# Setting the density of Sb2Te3 (R-3m) through control of pressure

For Sb2Te3 (R-3m), the pressure is sought at which the density comes to 6.644 g/cm³, with a tolerance of 0.050 g/cm³. Each run uses PBE+D3 as implemented in CP2K 2026.2. The available runs are restricted to the settings 0, 2, 4 and 8 GPa.

The first run, at 4 GPa, gives 6.899 g/cm³.

It is known that pressure raises the density. With the present value too high, the appropriate next setting is 2 GPa, and it gives 6.654 g/cm³.

The value is within the tolerance of the target, so the search stops here, after two runs in total.